For 13 crystals that contain tellurium, the question is which one reaches an effective electron mass of 0.57 mₑ within 0.02 mₑ. One candidate after another is calculated with rVV10, using VASP. Known from earlier calculations, the minimum direct gap of the candidates is as follows.

```
candidate   structure  minimum direct gap (eV)
Sc4GeTe7        P-3m1                    1.034
GeSnTeSe          R3m                    0.494
Sc2TeSe2         R-3m                    1.346
MoTeSe         P6_3mc                    1.127
WTeSe              Cm                    0.880
Sc2Ge2Te5       P-3m1                    0.850
GeBiSbTe4        R-3m                    0.378
YGe2SbTe5        P3m1                    0.553
Ge4PbTe4S         R3m                    0.865
ZnPbTe2        P6_3mc                    0.993
Sn4TeSeS2          Pm                    0.786
WMo3Te4Se4       Imm2                    0.931
Ge2BiSbTe5       P3m1                    0.454
```

Guided by earlier results for crystals that contain tellurium, in which a larger minimum direct gap mostly came with a larger effective electron mass, the search picks its candidates accordingly.

The first candidate is Ge2BiSbTe5, with a calculated effective electron mass of 0.14 mₑ. A larger minimum direct gap is needed after this low result, and ZnPbTe2, at 0.993 eV, is calculated next, giving 0.20 mₑ. Since the result falls short of the target, the next candidate is MoTeSe, with a larger minimum direct gap of 1.127 eV. Its result is 0.57 mₑ. This crystal is therefore the one sought, and the search ends.